Calculations with PBEsol in Quantum ESPRESSO are made for one candidate after another, to find which of 15 films with (100) faces has a work function of 4.49 eV within 0.05 eV.

The table below lists the mean nearest-neighbour distance for each candidate, taken from earlier calculations.

\begin{tabular}{lrrr}
\hline
candidate & crystal structure & film & mean nearest-neighbour distance (Å) \\
\hline
ZnAl4Cu(100) & I422 & 6.1 Å & 2.49 \\
RbMnTe2(100) & I-4m2 & 4.3 Å & 2.77 \\
AlFeF5(100) & Immm & 5.4 Å & 1.81 \\
SrZnCuGe2(100) & I-4m2 & 4.2 Å & 2.58 \\
InNi3Pd(100) & – & 7 Å, In at the surface & 2.52 \\
NbW(100) & Cmmm & 6.4 Å & 2.64 \\
LaCoAgGe2(100) & I-4m2 & 6.3 Å & 2.54 \\
HfNiGe2(100) & Pmn2\_1 & 3.9 Å & 2.46 \\
NiB(100) & Cmcm & 7.2 Å & 1.89 \\
Al3Ni2Pt(100) & Cmmm & 4.1 Å & 2.50 \\
GaAu(100) & Pnma & 9.1 Å & 2.58 \\
CoPdGe2(100) & Pmn2\_1 & 10.2 Å & 2.34 \\
NiPdSi2(100) & Pmn2\_1 & 8.5 Å & 2.30 \\
TiGe2(100) & Fddd & 6.3 Å & 2.54 \\
Sc2InN3(100) & P2\_1/m & 5.5 Å & 2.09 \\
\hline
\end{tabular}

Previous calculations on films with (100) faces show a tendency for the work function to be smaller when the mean nearest-neighbour distance is larger, and this informs the selection. The search begins with GaAu(100). Its work function is calculated as 4.37 eV. The value lies below the target. The next candidate has a smaller mean nearest-neighbour distance: Al3Ni2Pt(100), at 2.50 Å, which gives 4.88 eV. The result exceeds the target, so the search turns to a larger mean nearest-neighbour distance. With LaCoAgGe2(100), whose mean nearest-neighbour distance is 2.54 Å, the value is 3.82 eV. Since the result is too low, InNi3Pd(100) is chosen next for its smaller mean nearest-neighbour distance of 2.52 Å. The result is 4.47 eV. This lies within the tolerance of the target, and the crystal is the one looked for. The search ends after four runs.